Goal: among 10 crystals of space group R-3m, one with a maximum zone-centre phonon frequency without LO shift of 627.5 cm⁻¹, within 20.0 cm⁻¹. The maximum zone-centre phonon frequency without LO shift is calculated per candidate with PBEsol in VASP. The following table gives the known mean atomic mass for each candidate.

```
candidate,mean atomic mass (u)
MgPdO2,40.7
NaYbTe2,112.8
Y2ScAlN4,38.2
LiSbTe2,96.0
AlSb,74.4
TiTaC2,63.2
Bi4S3,133.2
CsLaS2,84.0
K4HgAs2,72.4
YScN2,40.5
```

Earlier results for crystals of space group R-3m show that those with a higher mean atomic mass mostly have a lower maximum zone-centre phonon frequency without LO shift. This guides the choice of the next candidate.

Starting with MgPdO2, we get 467.9 cm⁻¹.

The value is too low. Y2ScAlN4, with a lower mean atomic mass of 38.2 u, comes next and gives 638.5 cm⁻¹.

This is the crystal the search was looking for.